The aim is to find the share of As replaced by Bi that brings the maximum zone-centre vibration frequency of NiAsP (Pca2_1) to 345.0 cm⁻¹ within 3.0 cm⁻¹, using PET-OMat-S calculations performed in UPET 0.3.1. The available runs are restricted to the settings 25, 50, 75 and 100 %.

The search starts at 75 %, where the result is 336.0 cm⁻¹. As the value is too low and its dependence on the setting is not yet known, the next run is placed at 100 %. It gives 316.0 cm⁻¹. The last step led away from the target, so the search turns to the other side, at 50 %, which yields 353.3 cm⁻¹. No setting meets the tolerance. The target of 345.0 cm⁻¹ lies between the results for the neighbouring settings 50 % and 75 %, but neither is close enough. The nearer of the two is 50 %, with 353.3 cm⁻¹. Linear interpolation between the two results reaches the target at about 62 %.